Here's a search for the biaxial strain in the (100) plane at which AlAgS2 (I-42d) has a density of 4.03 g/cm³ (tolerance 0.01 g/cm³). All runs are PBEsol, done in GPAW. For reference, the setup only allows runs at -2, -1, 0, +1 and +2 %.

Starting at +1 %, the result is 3.96 g/cm³. The value so far is too low. Since stretching a crystal usually lowers its density, the next setting to try is 0 %, which gave 3.98 g/cm³.

Drawing a straight line through the last two results puts the target at roughly -2.5 %. The closest available setting, -2 %, gives 4.04 g/cm³. That sits within the tolerance of the target, so no further runs are needed. Total: three runs.